Finding the thickness of a film with (10-10) faces at which AlN (P6_3/mmc) reaches a target electron affinity

The goal is an electron affinity of 2.902 eV for AlN (P6_3/mmc), within 0.020 eV, by adjusting the thickness of a film with (10-10) faces. The runs below were done with PBE in GPAW 26.7.0. The set of settings is fixed at 5.7, 8.6, 11.5 and 14.3 Å, and runs outside that set are not possible.

A first run at 8.6 Å comes out at 3.010 eV. Too high so far. To see which way the value moves, a second run at 11.5 Å is needed, and it gives 2.898 eV. That counts as a match for the target, and the search is finished after two runs.